From a set of 12 films that contain gallium, a crystal with a minimum direct gap of 0.358 eV, within 0.060 eV, is to be found by successive PBE calculations with VASP. For each candidate, the mean nearest-neighbour distance obtained in earlier calculations is summarised in the table below.

| candidate | crystal structure | film | mean nearest-neighbour distance (Å) |
|---|---|---|---|
| AlGaPN(11-20) | P3m1 | 8.9 Å | 2.00 |
| GaInAsN(11-20) | R3m | 3.8 Å | 2.06 |
| Al2Ga3As3P2(11-20) | R3m | 4.0 Å | 2.37 |
| AlGaBiAs(11-20) | R3m | 4.3 Å | 2.52 |
| Ga2AsP(100) | Pmn2_1 | 7.9 Å | 2.38 |
| Al3GaAs3P(010) | Cm | 10.0 Å | 2.41 |
| GaSb(10-10) | wurtzite | 15.2 Å | 2.67 |
| GaAuTeS(11-20) | R3m | 8.5 Å | 2.39 |
| CaGa2As2(11-20) | R-3m | 8.1 Å | 2.55 |
| Al2Ga2BiSb2P(11-20) | – | 9 Å, P at the surface | 2.55 |
| Ga2SbP(11-20) | P3m1 | 8.3 Å | 2.43 |
| Al2GaAs3(010) | – | 12 Å, As at the surface | 2.47 |

For films that contain gallium, it is known from earlier results that the minimum direct gap is mostly smaller where the mean nearest-neighbour distance is larger. This relation is applied when candidates are chosen.

Calculation of the first candidate, Al2Ga3As3P2(11-20), gives 1.926 eV.

A larger mean nearest-neighbour distance is sought next because the value is too high, and GaSb(10-10), with a mean nearest-neighbour distance of 2.67 Å, gives 0.383 eV.

This result is within the tolerance, so this crystal was identified as the one sought.